At which share of N replaced by P does the distance to the site's neighbours of NbN (NiAs type) come to 2.208 Å, within 0.020 Å? Calculations with PBE, run in VASP, are used to find out. Results can only be obtained for 0, 5.56, 12.5 and 25 %.

The first run, at 25 %, gives 2.534 Å. A value above the target from the first run, taken at an end of the range, leaves only one direction open. Next in that direction is 5.56 %, with a result of 2.354 Å.

The change was in the right direction but insufficient. At 0 %, further along, the result is 2.214 Å. This meets the target within the tolerance, so the search is complete after three runs.